Goal of this search: a density of 4.498 g/cm³ for Mg2ZnCdO4 (P3m1), with a tolerance of 0.005 g/cm³. The setting varied is biaxial strain in the (0001) plane. Calculations use vdW-DF-cx in SIESTA 5.4.2. Only a limited set of settings is available. It consists of -1.2, 0, +1.2 and +2.4 %.

At 0 %, the first run gives 4.548 g/cm³. We know that stretching a crystal usually lowers its density. The current value is too high. This points to +2.4 % as the next setting. The result is 4.497 g/cm³. This is within the tolerance. The search ends.